### Surface energy as the selection criterion among films that contain gallium

The aim was to find which of 12 films that contain gallium had a surface energy of 0.47 J/m², within 0.04 J/m². The surface energy was calculated for one candidate at a time with SevenNet-l3i5 in SevenNet. For reference, the candidates' mean nearest-neighbour distances from earlier calculations were as follows.

```
candidate         crystal structure    film  mean nearest-neighbour distance (Å)
AlGaSbP(11-20)                  R3m   8.3 Å                                2.438
AlGa2N3(11-20)                 P3m1   4.8 Å                                1.867
Ga3InAs2P2(010)                  Cm   6.0 Å                                2.410
Al2Ga2PN3(110)                 Fmm2   4.8 Å                                1.837
Ga4InSb5(11-20)                 R3m   8.9 Å                                2.676
Ga2InAsP2(010)                   Cm   6.0 Å                                2.411
AlGa2AsP2(11-20)               P3m1   7.8 Å                                2.364
AlGaBi2(11-20)                 P3m1  11.2 Å                                2.740
GaAlAs2(11-20)                 P3m1   4.0 Å                                2.420
AlGaInP3(110)                C222_1   5.3 Å                                2.396
Ga5AsP4(010)                     Cm   5.8 Å                                2.365
ZnAl2Ga2Pt(010)                 R3m   8.4 Å                                2.535
```

Earlier results for films that contain gallium showed that those with a larger mean nearest-neighbour distance mostly had a lower surface energy. This trend guided the choice of candidates.

1. The first candidate was Ga4InSb5(11-20), with a calculated surface energy of 0.33 J/m².
2. Too low. A smaller mean nearest-neighbour distance was sought, and AlGaSbP(11-20), at 2.438 Å, gave 0.48 J/m².

This crystal met the target, so the search stopped here.